Finding the strain along [0001] under uniaxial stress that gives Ba3BPO7 (P6_3mc) the volume per atom we want

We want the strain along [0001] under uniaxial stress at which the volume per atom of Ba3BPO7 (P6_3mc) reaches 16.699 Å³, within 0.010 Å³, and we find it with PBE calculations in ABINIT. The settings we can actually compute are -1.5, -0.75, 0, +0.75 and +1.5 %, and that is the full list.

Running first at 0 %, we get 16.558 Å³. Right now we are too low. Here the physics helps: stretching a crystal usually gives it more volume. That points us to +0.75 %, which gives 16.628 Å³. If we draw a straight line through the last two points, it reaches the target near +1.51 %. We run the closest available setting, +1.5 %, and get 16.701 Å³. That is within the tolerance, so we stop here after three runs.